This section searches for the share of Cd replaced by Mg that gives LaCd4 (I4/mmm) a density of 3.10 g/cm³, with a tolerance of 0.30 g/cm³. All runs use PBEsol, as implemented in VASP. Calculations are available only at 0, 37.5, 62.5, 87.5 and 100 %.

The first run, at 0 %, gives 7.93 g/cm³. With the extreme setting already giving too high a value, only settings in one direction are left to test. Next is 37.5 %, with a result of 6.04 g/cm³. A linear estimate from the last two runs places the target near 96 %. The closest setting that can be run is 100 %, and it gives 2.91 g/cm³. With this result inside the tolerance, the search is complete after three runs.